Selecting from crystals that contain chlorine by linear thermal expansion coefficient at 300 K

The search covers 9 crystals that contain chlorine, and ends when a candidate with a linear thermal expansion coefficient at 300 K of 43.4 ×10⁻⁶/K, within 0.9 ×10⁻⁶/K, is found. Each PBEsol calculation is done in VASP 6.6.1.

Previously calculated values of the shear modulus are as follows for each candidate.

| candidate | shear modulus (GPa) |
|---|---|
| Ba2AsCl (R-3m) | 16 |
| K2PtCl4 (P4/mmm) | 8 |
| K2PdCl4 (P4/mmm) | 8 |
| Cs2AgSbCl6 (Fm-3m) | 11 |
| CsCl (CsCl type) | 11 |
| K2HCl (P4/mmm) | 10 |
| Rb2BrCl (P4/mmm) | 8 |
| BaClF (P4/nmm) | 21 |
| K2NiCl4 (P4/mmm) | 9 |

Candidates are picked using a trend seen in earlier results for crystals that contain chlorine, where a higher shear modulus mostly goes with a smaller linear thermal expansion coefficient at 300 K. First, Cs2AgSbCl6 is calculated: 27.9 ×10⁻⁶/K. This is too low, so a crystal with a lower shear modulus is tried next: K2PtCl4, whose shear modulus is 8 GPa. It gives 45.0 ×10⁻⁶/K. As the result is too high, the search moves to a higher shear modulus, choosing K2NiCl4 (9 GPa). This gives 44.0 ×10⁻⁶/K. The search is complete after three runs, as this is the crystal sought.